The aim here is to find the share of Sn replaced by Pb at which LaSn3 (Cu3Au type) has a lattice parameter a of 4.8757 Å, to within 0.0080 Å, using PBE in VASP. The calculations are limited to a fixed set of settings, namely 0, 33.3, 66.7 and 100 %.

The search begins at 0 %, with a result of 4.8145 Å. With the first run already at an end of the range and its value too low, there was just one direction left to go. Moving that way to 66.7 % gave 4.9273 Å.

A linear estimate through the two most recent results points to about 36 %. At 33.3 %, the nearest setting available, we get 4.8731 Å. With the result inside the tolerance around the target of 4.8757 Å, the search is complete.